We search 14 crystals that contain tin for one with an elastic constant C11 of 145.4 GPa to within 8.0 GPa, running SevenNet-0 calculations in SevenNet one candidate at a time. The table below lists the volume per atom for every candidate, taken from earlier calculations.

| candidate | structure | volume per atom (Å³) |
|---|---|---|
| CdSnO3 | R3c | 13.024 |
| Mg4GeSnO8 | P3m1 | 11.994 |
| Cd2SnSe3 | P-3m1 | 25.103 |
| Ti2MnSnO6 | R3 | 12.194 |
| CdSnO3 | R32 | 13.524 |
| CoNi2Sn6 | P-3m1 | 20.597 |
| Ba6SnPbO2 | Fm-3m | 33.985 |
| Si2Ge3Sn | I-4m2 | 24.097 |
| Si2Sn2Pb | R3m | 30.719 |
| CsLaSn2O6 | P4/mmm | 14.346 |
| Sr2IrSnO6 | P4/mmm | 13.354 |
| CaMoSnO6 | P312 | 13.797 |
| Li2ZnSnS4 | I-4 | 21.869 |
| Si3Ge2Sn2C3 | R3m | 16.501 |

Among crystals that contain tin, a larger volume per atom has mostly gone with a lower elastic constant C11 in earlier results, which helps us decide what to try. The search begins with Si2Ge3Sn, which gives 83.5 GPa. We need to go up, so we try a smaller volume per atom: Si3Ge2Sn2C3 at 16.501 Å³, which gives 144.7 GPa. This crystal is the one we were looking for, and the search stops here.